Finding the pressure that gives ZnCu2PbSe4 (I-4) its target density

We want the pressure at which the density of ZnCu2PbSe4 (I-4) comes to 6.59 g/cm³, give or take 0.03 g/cm³. Calculations with r2SCAN in the unnamed code should tell us. The choice is restricted to the settings we can actually run, which are 0, 2, 4 and 6 GPa.

Starting point: 0 GPa, which gives 6.21 g/cm³. So far the result is too low. We know that pressure raises the density, so that points to 2 GPa as the next setting. It gives 6.41 g/cm³.

A straight line through the last two runs reaches the target at about 3.8 GPa. The nearest available setting is 4 GPa, which gives 6.58 g/cm³. That result is within the tolerance, which wraps up the search after three runs.